### Strain along [010] under uniaxial stress required for a target uniaxial stress in Mo4TeSe4S3 (Cm)

The target is a uniaxial stress of -3.2 GPa for Mo4TeSe4S3 (Cm), within 0.3 GPa, and the setting to be found is the strain along [010] under uniaxial stress. All runs use r2SCAN+D3(BJ) in VASP 6.6.1. The available settings are limited to -1.6, -0.8, +0.8 and +1.6 %, and no runs are possible between or beyond them.

A first run at +0.8 % gives 1.4 GPa. So far the result is too high. It is known that more stretching needs more tensile stress, and this points to -1.6 % as the next setting. That run gives -3.1 GPa. That result is close enough to -3.2 GPa, and the search stops.